Our question is simple to state: what pressure brings the mean nearest-neighbour distance of TiVMnFe (P4mm) to 2.446 Å, to within 0.002 Å? Calculations with PBEsol in GPAW will tell us. Runs are available at 0, 2.5, 5 and 10 GPa and at no other settings.

Our starting point is 0 GPa, which gives 2.477 Å. It helps to recall that pressure usually brings the atoms closer together. With the value too high, this points us toward 5 GPa, which gives 2.461 Å. Drawing a straight line through the last two results, we expect the target near 9.7 GPa. We run at 10 GPa, the closest setting we can use, and get 2.446 Å. That result is close enough to 2.446 Å, and we can stop.